This memo tracks a search: for Cd5HgSe3S3 (Cm), what biaxial strain in the (001) plane brings the volume per atom to 26.939 Å³ within 0.050 Å³? Each run uses Stillinger-Weber in LAMMPS. For this study, runs are limited to 0, +1, +2 and +3 %, with nothing in between.

At 0 %, the first result is 26.289 Å³. So far the result is too low. We know that stretching a crystal usually gives it more volume, so that points to +2 % as the next setting. It gives 26.953 Å³. That is inside the tolerance, so the search stops here after two runs.